# Share of K replaced by Na required for a given maximum zone-centre vibration frequency of K2Te (antifluorite)

For K2Te (antifluorite), the share of K replaced by Na is varied until the maximum zone-centre vibration frequency equals 144.1 cm⁻¹ within 2.0 cm⁻¹. Each run uses PBE in Quantum ESPRESSO. The settings at which a run can be performed are 0, 25, 50, 75 and 100 %, and no intermediate values are available.

The search starts at 50 %, which gives 160.4 cm⁻¹.

The result exceeds the target, and one run gives no direction. The second run, at 0 %, yields 136.9 cm⁻¹.

A straight line through the last two runs reaches the target at about 15 %. The nearest available setting is 25 %, which gives 148.9 cm⁻¹.

The target of 144.1 cm⁻¹ lies between the results for 0 % and 25 %, two neighbouring settings, but neither result is within the tolerance. The search ends without a match. The closest result is 148.9 cm⁻¹, from 25 %. A straight line between the two results reaches 144.1 cm⁻¹ at about 15 %.